Among 11 crystals that contain carbon, a crystal with a density of 4.4 g/cm³, within 0.3 g/cm³, was sought by calculating the density of one candidate after another with PBEsol in VASP 6.6.1.

Each candidate's mean atomic mass, which is known in advance, appears in the following table.

| candidate | mean atomic mass (u) |
|---|---|
| HfTi3CN (Amm2) | 58.02 |
| ZrSi2Ge2C (P3m1) | 50.78 |
| Cr4MoAs4C (P3m1) | 61.56 |
| TaMoCN (P4/mmm) | 75.73 |
| Zr3Ti3C2N4 (Pmm2) | 41.44 |
| Hf2TaC (Imm2) | 137.49 |
| CO2 (P4_32_12) | 14.67 |
| TaNb5C6 (Amm2) | 59.80 |
| Y3H5C (P-62m) | 31.53 |
| RbOs2C6 (Fd-3m) | 59.78 |
| Si7Ge2SnC2 (Cm) | 40.38 |

In earlier results for crystals that contain carbon, the mean atomic mass and the density mostly rise together, and this relation guided which candidate came next.

For Hf2TaC, the first crystal calculated, the density is 14.1 g/cm³. The result lies above the target, and the search moves to a lower mean atomic mass. For ZrSi2Ge2C (50.78 u) the calculation yields 5.2 g/cm³. The straight line connecting the two most recent results reaches the target at a mean atomic mass of about 42.99 u, so Zr3Ti3C2N4, with 41.44 u, is calculated next. It gives 6.3 g/cm³. For Zr3Ti3C2N4, the value went in the opposite direction to that expected, so the mean atomic mass alone does not determine the outcome. Since the value exceeds the target, the next candidate is Y3H5C, whose mean atomic mass is lower at 31.53 u. Its result is 4.3 g/cm³. Its result meets the target of 4.4 g/cm³ within the tolerance, which identifies it as the crystal sought.